For GeSiC2 (P3m1), the biaxial strain in the (11-20) plane is sought at which the volume per atom equals 12.5 Å³ to within 0.1 Å³. The runs are done with GFN1-xTB in tblite. The available settings are limited to 0, +1.2, +2.4 and +3.6 %.

Starting at +2.4 % gives a value of 12.2 Å³.
So far the value was too low. The next setting, +3.6 %, lies on the side indicated by the fact that stretching a crystal usually gives it more volume. Its result was 12.5 Å³.
This meets the target of 12.5 Å³ within the tolerance, and the search stops after two runs.